## Finding the pressure that gives GaAlN2 (P4/mmm) a chosen isotopically pure lattice thermal conductivity at 300 K

This page records a search for the pressure at which the isotopically pure lattice thermal conductivity at 300 K of GaAlN2 (P4/mmm) comes to 40 W/(m K), with a tolerance of 2 W/(m K). All runs use PBEsol in VASP. We can run calculations at 0, 5, 10 and 20 GPa and at no other settings.

A first calculation at 20 GPa yields 56 W/(m K).

With the first run at the end of the available range and its result too high, the search can only move one way. Next is 5 GPa, which gives 32 W/(m K).

A linear estimate from the last two runs gives about 10.0 GPa. The nearest setting we can use is 10 GPa, and it yields 40 W/(m K).

This meets the target of 40 W/(m K) within the tolerance, so no further runs are needed.